### Searching crystals that contain tin for a target Debye temperature

Among 13 crystals that contain tin, we search for a Debye temperature of 230.04 K, with a tolerance of 10.00 K. The Debye temperature is calculated for one candidate after another, with PBE in VASP.

For each candidate, the volume per atom is already known from earlier calculations. The table shows these values.

```
candidate,structure,volume per atom (Å³)
CuSnPF,P4/mmm,17.9
NiCuSn,I4/mmm,15.2
SiGe2SnO8,Pmmm,10.1
Ge3Sn5,P-43m,31.7
Sr6SnPbO2,Fm-3m,28.0
Si2Ge3Sn,Pmn2_1,24.4
Hg2SnF6,P-31m,17.7
MgSnN2,P-4m2,14.3
PbSnS2,R-3m,26.0
CaSnBi2O6,R-3,15.6
Si7Sn,P-4m2,22.1
SnO,rock salt,16.8
CuRh2Sn,Heusler,15.0
```

Among crystals that contain tin, a larger volume per atom mostly goes with a lower Debye temperature. This is known from earlier results. It guided my choice.

For SiGe2SnO8, the first candidate, we get 695.16 K. The result is above the target. The next candidate should have a larger volume per atom. We choose Ge3Sn5, at 31.7 Å³. It gives 229.79 K. This is within the tolerance. So this crystal is the one, found after two runs.